**Locating a target surface energy within a set of films that contain tungsten**

Calculations with VASP at the PBEsol level were carried out candidate by candidate to find which of 13 films that contain tungsten has a surface energy of 1.04 J/m² within 0.10 J/m². From earlier calculations, the mean nearest-neighbour distance is available for all candidates. These values are listed below.

```
candidate       crystal structure    film  mean nearest-neighbour distance (Å)
WMo(010)                     Imma   6.7 Å                               2.6657
Al12W(001)                   Im-3   3.8 Å                               2.6713
TaW6(001)                    C2/m   7.0 Å                               2.6195
ZrWC2(11-20)                P-6m2   4.6 Å                               2.0774
WP(100)                    I4_1md   8.0 Å                               2.3891
Ta2W2Mo(010)                 Fmm2   6.8 Å                               2.7107
ZnWO4(001)                   P2/c   9.9 Å                               1.8453
RhW(100)                     Pmma   6.6 Å                               2.6432
TaWSi2Ge2(010)               Amm2   7.0 Å                               2.5762
WSbP(010)                  Cmc2_1   6.0 Å                               2.4793
TaWN2(100)                   Imm2   8.7 Å                               2.1238
Li4WO4(101)                  I4/m   8.7 Å                               1.8778
TaW(100)                     C2/m  16.0 Å                               2.7051
```

The choice among the candidates is guided by earlier results for films that contain tungsten, in which a larger mean nearest-neighbour distance mostly came with a higher surface energy.

A first calculation for Al12W(001) gives 1.40 J/m². As the result is too high, TaWSi2Ge2(010) was taken next because of its smaller mean nearest-neighbour distance, 2.5762 Å, and it gives 2.20 J/m². This result for TaWSi2Ge2(010) goes against the rule of thumb, moving away from the target, and so the mean nearest-neighbour distance cannot be all that matters. With the result above the target, we turned to TaWN2(100), whose mean nearest-neighbour distance of 2.1238 Å is smaller, and found 2.58 J/m². Contrary to the rule of thumb, the result for TaWN2(100) moved away from the target, which shows that the mean nearest-neighbour distance alone does not determine the outcome. With the result above the target, we turned to ZnWO4(001), whose mean nearest-neighbour distance of 1.8453 Å is smaller, and found 1.08 J/m². This matches the target of 1.04 J/m² within the tolerance, so this crystal is the one in question.